Finding the biaxial strain in the (11-20) plane at which AlN (wurtzite) reaches the wanted band gap

At what biaxial strain in the (11-20) plane does the band gap of AlN (wurtzite) come to 4.167 eV, within 0.006 eV? The runs below, done with PBEsol in Quantum ESPRESSO, answer this. I should say that runs are possible at -2.4, -1.6, -0.8 and 0 % and at nothing in between.

The first run, at 0 %, gave 4.076 eV. Next comes -1.6 %, with a result of 4.170 eV. The reason for this choice is that the first run, at an end of the available settings, gave a value that was too low, which leaves only one side open. This result is close enough to 4.167 eV, so no further runs are needed. The search took two runs in total.